Selecting from crystals of space group C2/m that contain sulfur by Debye temperature

Calculations with PET-OMAD-S in UPET 0.3.1 were made, one candidate at a time, to find which of 10 crystals of space group C2/m that contain sulfur reached a Debye temperature of 285 K, within 3 K.

The table below lists the volume per atom of the candidates, as obtained in earlier calculations.

<table>
<tr><th>candidate</th><th>volume per atom (Å³)</th></tr>
<tr><td>Pb7SeS6</td><td>26.11</td></tr>
<tr><td>NaTlSb2S4</td><td>23.88</td></tr>
<tr><td>ZrPtSn2S8</td><td>22.11</td></tr>
<tr><td>ZrHfTi2S8</td><td>20.40</td></tr>
<tr><td>Ge4TeSe2S</td><td>21.90</td></tr>
<tr><td>Pb6Te2SeS3</td><td>28.64</td></tr>
<tr><td>Pb10SeS9</td><td>26.00</td></tr>
<tr><td>Ge4SnSe4S</td><td>21.90</td></tr>
<tr><td>SnPb5Se2S4</td><td>26.24</td></tr>
<tr><td>GaInS3</td><td>21.45</td></tr>
</table>

Earlier results for crystals of space group C2/m that contain sulfur showed that those with a larger volume per atom mostly had a lower Debye temperature, and this guided the choice of candidates.

The calculation for ZrHfTi2S8, the first candidate, gave 317 K.

To bring the value down, the search moved to a larger volume per atom: ZrPtSn2S8, with 22.11 Å³, gave 257 K.

From the last two results, a straight line suggested a volume per atom of about 21.31 Å³. Among those left, GaInS3 was nearest at 21.45 Å³, and its result was 283 K.

This crystal therefore matched the target of 285 K, and the search was complete after three runs.